The volume per atom of crystals that contain antimony and the choice of one crystal to match a target

We searched among 14 crystals that contain antimony for one with a volume per atom of 30.8 Å³, within 0.2 Å³, calculating the volume per atom of one candidate at a time with PBE+D3 in SIESTA 5.4.2.

The table below listed the candidates with their mean atomic mass, which was known before the search began.

| candidate | mean atomic mass (u) |
|---|---|
| In6Sb2As3P (P31m) | 99 |
| InAlSb2 (R3m) | 96 |
| In4SbAsP2 (Cm) | 90 |
| Ga2In2SbP3 (Cmm2) | 73 |
| Al2GaSb2As5 (Cm) | 74 |
| CaCd2Sb2 (P-3m1) | 102 |
| BiSbTe2Se (P2_1/m) | 133 |
| Ga4Sb2AsP (Pm) | 79 |
| Al3GaSb4 (P-43m) | 80 |
| In3Sb3Te4SeS4 (Cm) | 95 |
| BaCaMg4Sb4 (P2/m) | 76 |
| BiSbTe2S (Cm) | 124 |
| Sb2TeSeS (R3m) | 96 |
| BiSb3Te3Se3 (R3m) | 119 |

Among crystals that contain antimony, earlier results showed that the volume per atom was mostly larger where the mean atomic mass was higher. The search followed this trend.

The search started with Ga2In2SbP3. Its volume per atom was 25.6 Å³. The last value fell short of the target, so BiSbTe2S, with its higher mean atomic mass of 124 u, was calculated next, giving 31.2 Å³. Treating the last two results as lying on a straight line suggested a mean atomic mass of about 120 u, so BiSb3Te3Se3, with 119 u, was calculated next, yielding 30.7 Å³. The result was within the tolerance of the target, which identified this crystal as the one sought.